### Which of the crystals of space group R3m has the wanted transverse speed of sound

Search among 11 crystals of space group R3m for one with a transverse speed of sound of 1.3 km/s, with a tolerance of 0.1 km/s. The transverse speed of sound of each candidate is calculated in turn, with PET-OMat-S+D3(BJ) in UPET. Known volumes per atom of the candidates, taken from earlier calculations:

| candidate | volume per atom (Å³) |
|---|---|
| Cs4CdAsP | 45.82 |
| Hf2AgIrSn2 | 21.43 |
| AlInBiP | 28.66 |
| Ga2AsP | 21.52 |
| Mg2AsI | 30.55 |
| In2AsP | 27.05 |
| Ga3In2N5 | 13.18 |
| HgCdTe2 | 34.97 |
| Al2AsP | 21.46 |
| B4AsP3 | 11.94 |
| Al2PN | 14.78 |

Earlier results for crystals of space group R3m show that those with a larger volume per atom mostly have a lower transverse speed of sound. This guides the choice among the candidates.

Starting with Ga2AsP, the result is 3.1 km/s. Above target, so the next pick is Mg2AsI, whose volume per atom, 30.55 Å³, is larger. Result: 1.7 km/s. The linear estimate from the last two results is a volume per atom of about 33.13 Å³. Of the crystals left, HgCdTe2, at 34.97 Å³, is nearest, and it gives 1.3 km/s. Close enough to 1.3 km/s. This crystal is the one, found after three runs.